This memo tracks a search through 9 crystals that contain vanadium for a formation energy of -3.05 eV/atom, within 0.10 eV/atom. Each candidate is run separately with PBEsol in Quantum ESPRESSO.

For each candidate, the mean nearest-neighbour distance from earlier calculations is listed below.

```
candidate         mean nearest-neighbour distance (Å)
V6FeNi (Pm-3)                                  2.3499
LaVO4 (I4_1/amd)                               1.8370
Nb2VN3 (Immm)                                  2.1148
TiVC2 (P4/mmm)                                 2.0951
HfVO4 (P-4m2)                                  1.9755
V3MoO8 (C2/m)                                  1.9244
TiV3Cr8 (P-4m2)                                2.4805
VSeO (Cmmm)                                    2.0975
Ti2VW2N5 (I4mm)                                2.0734
```

The choice is guided by earlier results for crystals that contain vanadium, where a larger mean nearest-neighbour distance usually came with a higher formation energy.

1. The first candidate is V3MoO8, and its formation energy comes out at -2.33 eV/atom.
2. That is too high, so we move to a crystal with a smaller mean nearest-neighbour distance: LaVO4, at 1.8370 Å. It gives -3.11 eV/atom.

This crystal fits the requirement, which wraps up the search after two runs.